The task is to find the share of P replaced by As at which the volume per atom of GaInP2 (P-4m2) reaches 23.3 Å³, within 0.1 Å³. This is answered by calculations with PBEsol in VASP 6.6.1. Runs are possible at 0, 25, 50, 75 and 100 %, and at no intermediate or other setting.

The first run, at 0 %, gives 22.6 Å³. The first run, at the extreme setting, gave a value that was too low, which leaves only one direction open. The run at 50 % comes next and yields 23.9 Å³. Taking the last two runs and assuming a straight line, the target is expected near 27 %. The nearest possible setting is 25 %, and it gives 23.3 Å³. This lies within the tolerance of the target value, and no further runs are needed.